# Finding the strain along [100] under uniaxial stress that gives Ni3Pd3Si2Ge (Pm) its wanted volume per atom

At which strain along [100] under uniaxial stress does the volume per atom of Ni3Pd3Si2Ge (Pm) reach 12.695 Å³, within 0.007 Å³? Calculations with PBEsol in VASP answer this. The available runs use -3, -1.5, 0, +1.5 and +3 %, and nothing lies in between.

The first run, at 0 %, gives 12.731 Å³. At this point the value is too high. The next run uses -3 %, because stretching a crystal usually gives it more volume, and it gives 12.664 Å³. Drawing a straight line through the last two results, we expect the target at about -1.6 %. The closest setting we can use is -1.5 %, which yields 12.699 Å³. This meets the target of 12.695 Å³ within the tolerance, after three runs in total.